At what biaxial strain in the (0001) plane does Ga2In2SeS3 (P3m1) have a volume per atom of 24.721 Å³, within 0.030 Å³? This is determined by calculation, using PBE+D3(BJ) in VASP 6.6.1. For this study, calculations are possible at 0, +0.5, +1 and +1.5 % and at no other setting.

Starting at 0 %, the value obtained is 24.547 Å³. The result stands too low, and stretching a crystal usually gives it more volume. On that basis +0.5 % is chosen next and gives 24.718 Å³. The value falls within tolerance, which concludes the search after two runs.